To find the biaxial strain in its plane that brings the film height of Sn3Se2S4 (single layer) to 3.223 Å (within 0.004 Å), I ran a series of r2SCAN calculations with VASP. You can't pick an arbitrary value here. Runs are possible only at 0, +0.75, +1.5 and +3 %.

At 0 % the result is 3.243 Å.

Too high on the first try, and that try was already at one end of the range. So the remaining candidates all lie on one side, and the next run uses +1.5 %, giving 3.201 Å.

From the last two results, a straight line hits the target at roughly +0.71 %. The nearest setting, +0.75 %, gives 3.221 Å.

That meets the target within the tolerance, and the search ends here.

All of the runs discussed so far, in the sequence they were performed:

\begin{tabular}{lr}
\hline
strain (\%) & height (Å) \\
\hline
0 & 3.243 \\
1.5 & 3.201 \\
0.75 & 3.221 \\
\hline
\end{tabular}